### Screening bismuth-doped crystals by their maximum gap near the Fermi level

Suppose we want a crystal with a maximum gap near the Fermi level of 1.24 eV, give or take 0.07 eV, among 10 bismuth-doped crystals. We calculate the maximum gap near the Fermi level of the candidates one by one with r2SCAN+D3(BJ), using the unnamed plane-wave code. Earlier calculations already give the distance to the site's neighbours of each candidate, as listed in the following table.

```
candidate    crystal structure                             defect  mean distance to neighbours (Å)
SiB3                      Imma         Bi-doped, cell of 64 atoms                             2.20
LiNbO3                     R3c         Bi-doped, cell of 40 atoms                             2.09
Ga2TeS2                 I4_1md         Bi-doped, cell of 40 atoms                             2.70
Ga3Se2S                   P3m1         Bi-doped, cell of 36 atoms                             2.65
Sb2Te3                       –  Bi-doped, sheet, cell of 35 atoms                             2.99
Si3SnO8                   Immm         Bi-doped, cell of 48 atoms                             2.10
Ga2In2TeSe3                R3m         Bi-doped, cell of 32 atoms                             2.67
GaN                   wurtzite         Bi-doped, cell of 36 atoms                             2.28
Si3SnC4                  P-43m         Bi-doped, cell of 64 atoms                             2.15
HfS3                    P2_1/m         Bi-doped, cell of 32 atoms                             2.93
```

A useful guide here comes from earlier results for bismuth-doped crystals. In these, a larger distance to the site's neighbours is mostly found together with a smaller maximum gap near the Fermi level, and we chose candidates accordingly. The first candidate is Bi-doped SiB3, and its maximum gap near the Fermi level comes out as 1.36 eV. That is too high. The next candidate should have a larger distance to the site's neighbours, so we choose Bi-doped GaN, with 2.28 Å, and obtain 1.19 eV. With this result the crystal meets the requirement, and the search stops.